Using VASP 6.6.1 with PBE, we look for the biaxial strain in the (0001) plane at which the density of Li2TaNbO6 (R3) comes to 5.681 g/cm³, to within 0.009 g/cm³. Sampling is restricted to 0, +0.75, +1.5 and +2.25 %, with nothing in between.

Starting at 0 % yields 5.873 g/cm³. Next is +1.5 %, chosen because stretching a crystal usually lowers its density and the value so far is too high. It gives 5.747 g/cm³. From the last two results, a straight line suggests roughly +2.29 %. The nearest choice is +2.25 %, which gives 5.684 g/cm³. This falls within the tolerance, so the search for 5.681 g/cm³ ends with three runs.